Worked exercise: screening films that contain scandium for a given ionisation energy

The exercise asked which of 10 films that contain scandium had an ionisation energy of 3.348 eV, within 0.100 eV. The ionisation energy was calculated with RPBE in SIESTA 5.4.2, one candidate at a time. The structures used here had first been relaxed with a different method, PBEsol.

From earlier calculations, the band gap was available for all candidates, as shown here.

| candidate | crystal structure | film | band gap (eV) |
|---|---|---|---|
| ScGaInN3(11-20) | P3m1 | 9.5 Å | 0.196 |
| ScPO4(110) | I4_1/amd | 7.0 Å | 4.112 |
| YSc2N3(110) | I4/mmm | 4.6 Å | 0.375 |
| YScN2(010) | C2/m | 8.3 Å | 0.314 |
| ScInN2(010) | Pna2_1 | 7.0 Å | 1.680 |
| Sc2AlN3(010) | C2/c | 13.9 Å | 0.479 |
| YSc2InN4(100) | I4/mmm | 11.6 Å | 0.969 |
| NaScO2(11-20) | R-3m | 7.9 Å | 3.199 |
| MgScGaO4(11-20) | R3m | 4.9 Å | 3.254 |
| ScN(110) | rock salt | 9.5 Å | 0.426 |

Earlier data on films that contain scandium showed a larger band gap mostly paired with a higher ionisation energy. The next candidate was chosen with this in mind. The search started with NaScO2(11-20). Its ionisation energy was 3.951 eV. Since the last result was too high, a candidate with a smaller band gap was taken. For ScInN2(010) (1.680 eV), 3.987 eV was obtained. The rule of thumb failed for ScInN2(010), whose result moved away from the target. Since band gap evidently did not settle the matter alone, we carried on. Being too high, the result led to the choice of YSc2InN4(100), a crystal with a smaller band gap of 0.969 eV, which yielded 3.350 eV. The result was within the tolerance of the target, which identified this crystal as the one sought.